# The maximum zone-centre phonon frequency without LO shift of SiO2 (I-42d) as a function of pressure

Our task is to find the pressure that brings the maximum zone-centre phonon frequency without LO shift of SiO2 (I-42d) to 1074 cm⁻¹, within 3 cm⁻¹. Each trial is a calculation with PBE, run in VASP. Runs can only be made at 0, 2.5, 5 and 7.5 GPa.

Our first run is at 0 GPa. It yields 1102 cm⁻¹. The first setting tried was the outermost one available. The value it produced was too high. Only one direction is left open. The next run uses 5 GPa and returns 1051 cm⁻¹. The last two runs define a straight line. It meets the target at about 2.7 GPa, so we take the nearest setting, 2.5 GPa. The result is 1072 cm⁻¹. The result lies within the tolerance, so no further runs are needed.